For BaZrAg2Te4 (Cmm2), we want a lattice parameter a of 8.730 Å (within 0.008 Å) and ask which pressure gives it. Calculations with PBE in GPAW were used to find out. The calculations could be done at 0, 1, 2 and 4 GPa only.

We started at 0 GPa and got 8.798 Å. So far the value is too high. We know that pressure usually shortens the lattice parameters, so the next step was 1 GPa, which gave 8.725 Å. That lies within the tolerance of the target, so no more runs are needed.